This protocol describes a search through 16 sheets that contain selenium for an in-plane Young's modulus of 126.47 N/m, within 3.00 N/m. The candidates are calculated one by one with UPET 0.3.1 at the PET-OMAD-S level. Previous calculations provide the mean nearest-neighbour distance of all candidates, and we summarise them in the table that follows.

| candidate | mean nearest-neighbour distance (Å) |
|---|---|
| Cd2SeS | 2.668 |
| GeSb2Te2Se2 | 2.842 |
| Sn3SeS5 | 2.582 |
| ScSbTe2Se | 2.873 |
| WMoSe4 | 2.517 |
| BiSbTe2Se | 2.996 |
| Sc2GeTe2Se2 | 2.709 |
| SbAsTe2Se | 2.866 |
| Bi2TeSe2 | 2.959 |
| WSeS | 2.442 |
| In2TeSe | 2.734 |
| NbSeS | 2.502 |
| Ga4Te2SeS | 2.459 |
| GeSnSe2 | 2.600 |
| ZrHfSnSe6 | 2.671 |
| Sc2Te2Se | 2.807 |

Previous results for sheets that contain selenium suggest a rule we can use here: a larger mean nearest-neighbour distance mostly comes with a lower in-plane Young's modulus. We pick candidates accordingly.

1. The first candidate is Sn3SeS5. Its in-plane Young's modulus comes out as 62.30 N/m.
2. The value falls short of the target. A candidate with a smaller mean nearest-neighbour distance is WSeS (2.442 Å), and its result is 127.71 N/m.

This crystal is therefore the one we were looking for, and the search ends after two runs.